This section looks for the biaxial strain in the (010) plane that brings the density of Cu8SbAs3 (Amm2) to 7.798 g/cm³ within 0.007 g/cm³. Each run is a PBE calculation in VASP 6.6.1. You can pick from -1, -0.5, 0, +0.5 and +1 %, and no other settings are possible for the runs.

Our starting point is 0 %, with a result of 7.866 g/cm³. A value that is too high has to be corrected, and because stretching a crystal usually lowers its density, the correction means going to +1 %. That run gives 7.801 g/cm³. The result lies within the tolerance, which completes the search.